# Screening of crystals that contain gallium for a given effective hole mass

Among 8 crystals that contain gallium, one with an effective hole mass of 0.889 mₑ (tolerance 0.050 mₑ) is sought. Candidates are calculated one by one using PBEsol in VASP 6.6.1. Earlier calculations give the following values of band gap for the candidates.

```
candidate          band gap (eV)
Al4GaAsP4 (R3m)            1.252
GaCuSeS (P-4)              0.516
YScGa4N6 (Cm)              2.666
AlGa5As4P2 (Pmm2)          1.044
NaGaHg2Se3S (Cm)           0.358
Li4Al3GaO8 (P1)            4.454
Ga3As2P (I-4m2)            0.831
LiGaO2 (P4/mmm)            1.039
```

Guiding rule, from earlier results for crystals that contain gallium: the band gap and the effective hole mass mostly rise together, so a larger band gap points to a larger effective hole mass.

The search begins with Ga3As2P, for which the result is 0.120 mₑ. Since the result is below target, Al4GaAsP4 is chosen for its larger band gap of 1.252 eV. It gives 0.323 mₑ. Linear estimate from the last two points: band gap about 2.426 eV. The closest remaining candidate is YScGa4N6, at 2.666 eV, which yields 1.458 mₑ. Search stopped. Judging by the results and the rule that guided the search, the band gap of the wanted crystal should lie between 1.252 eV and 2.666 eV. None of the candidates left untried has a band gap in that range. The closest result came from Al4GaAsP4, at 0.323 mₑ. In total, three runs were made.